Exercise: the thickness of a film with (110) faces that gives AlN (zinc blende) a chosen band gap

The band gap of AlN (zinc blende) is to reach 3.16 eV, within 0.03 eV, by a suitable choice of thickness of a film with (110) faces. Calculations with r2SCAN in the unnamed code find it. Runs are possible only at 4.6, 9.3, 13.9 and 18.6 Å.

At 4.6 Å, the first run gives 2.08 eV. Since the first run sat at the end of the range and came out too low, the search can move in one direction only. Step: 13.9 Å, giving 3.23 eV.

Between 4.6 Å and 13.9 Å the result crosses the target, so the next setting is 9.3 Å. It gives 3.15 eV. This meets the target: at 9.3 Å the value is 3.15 eV, after three runs.